Using PBE in Quantum ESPRESSO 7.5, runs at several settings of the pressure are made until the Young's modulus of CaS (rock salt) lies within 0.80 GPa of 104.56 GPa. Calculations are available only at 0, 1, 2, 3 and 4 GPa.

We start at 0 GPa, which gives 96.14 GPa. Settings on only one side remain after the first run, at an extreme setting, returned a value that is too low. Running 1 GPa next gives 100.42 GPa. The last two runs, joined by a straight line, point to about 2.0 GPa. At 2 GPa, the nearest available setting, the result is 104.49 GPa. The target value 104.56 GPa is reached within the tolerance, which ends the search.